## Target minimum direct gap: a search among films that contain carbon

Which of the 12 films that contain carbon has a minimum direct gap of 3.19 eV, to within 0.20 eV? The minimum direct gap is calculated for one candidate at a time with r2SCAN in the unnamed plane-wave code. The candidates and their mean nearest-neighbour distance, as found in earlier calculations, are as follows.

```
candidate	crystal structure	film	mean nearest-neighbour distance (Å)
Hf2CN4(10-11)	P-3m1	5.7 Å	1.705
In2CS(11-20)	R3m	7.7 Å	2.242
SiC(100)	C2/m	19.9 Å	1.739
HfSiC2(11-20)	R3m	9.8 Å	1.928
KCaCO3F(11-20)	P-6m2	12.9 Å	1.764
SrB2C2(100)	I4/mcm	10.8 Å	1.742
Ga2CO(11-20)	R3m	8.2 Å	1.900
KCSN(010)	Pbcm	9.9 Å	1.706
CO2(001)	P4_12_12	7.1 Å	1.316
TiSiC2(11-20)	P3m1	6.4 Å	1.882
Al8SiSnC4(11-20)	–	7 Å, Sn at the surface	2.042
K2PtC2(11-20)	P-3m1	10.2 Å	2.028
```

For films that contain carbon, earlier calculations indicate that a smaller minimum direct gap mostly accompanies a larger mean nearest-neighbour distance. The candidates are ranked accordingly.

We begin with K2PtC2(11-20), which gives 0.77 eV. The last result is short of the target, so the search moves to SiC(100), which has a smaller mean nearest-neighbour distance (1.739 Å). It returns 1.02 eV. Since the value is too low, CO2(001) is tried next because of its smaller mean nearest-neighbour distance of 1.316 Å. Its result is 6.30 eV. The result lies above the target. We therefore move to a larger mean nearest-neighbour distance and try Hf2CN4(10-11) (1.705 Å), which gives 3.27 eV. This is the crystal the search was looking for, so it ends here.